### A target volume per atom among crystals that contain magnesium

Target: a volume per atom of 28.037 Å³, with a tolerance of 0.700 Å³. Candidates: 11 crystals that contain magnesium. Each is calculated in turn with TPSS in VASP. The mean atomic mass of each candidate is already known and listed below:

<table>
<tr><th>candidate</th><th>structure</th><th>mean atomic mass (u)</th></tr>
<tr><td>MgZnSn</td><td>half-Heusler</td><td>69.5</td></tr>
<tr><td>Mg2AsTe2</td><td>P6_3/mmc</td><td>75.7</td></tr>
<tr><td>MgSe</td><td>P6_3mc</td><td>51.6</td></tr>
<tr><td>MgTiO3</td><td>R3c</td><td>24.0</td></tr>
<tr><td>Mg3CdSe2S2</td><td>Pm</td><td>50.9</td></tr>
<tr><td>MgSiAs2</td><td>I-42d</td><td>50.6</td></tr>
<tr><td>Mg2GeSn2O8</td><td>C2/m</td><td>37.4</td></tr>
<tr><td>Mg2SeS</td><td>P3m1</td><td>39.9</td></tr>
<tr><td>MgHgTeSe</td><td>R3m</td><td>107.9</td></tr>
<tr><td>Mg2SiO4</td><td>spinel</td><td>20.1</td></tr>
<tr><td>MgSiAs2</td><td>Pna2_1</td><td>50.6</td></tr>
</table>

The choice is guided by earlier results for crystals that contain magnesium, where a higher mean atomic mass mostly went along with a larger volume per atom.

For MgZnSn, the first crystal calculated, the volume per atom is 21.766 Å³. The result is below the target, which points to a crystal with a higher mean atomic mass. For Mg2AsTe2, with a mean atomic mass of 75.7 u, the value obtained is 25.744 Å³. That's too low, so next is a crystal with a higher mean atomic mass: MgHgTeSe, at 107.9 u. It gives 31.723 Å³. The search ends here without a match. Going by the results so far and the rule that guided the search, the crystal we want should have a mean atomic mass between 75.7 u and 107.9 u, but none of the untried candidates falls in that range. The closest result came from Mg2AsTe2, at 25.744 Å³.